### Pressure as a means of fixing the lattice parameter a of Zr2HfO6 (Immm)

Target: a lattice parameter a of 3.565 Å ± 0.001 Å for Zr2HfO6 (Immm). Parameter varied: pressure. Method: PBEsol, VASP. The protocol allows calculations at 0, 1.5, 3 and 4.5 GPa and at no intermediate or further settings.

At 0 GPa the first result is 3.572 Å. The current result is too high. It is known that pressure usually shortens the lattice parameters, so the search moves to 3 GPa, where the value is 3.559 Å. The last two runs, joined by a straight line, place the target at about 1.6 GPa. At 1.5 GPa, the nearest setting available, the result is 3.565 Å. That lies within the tolerance, and no further runs are needed.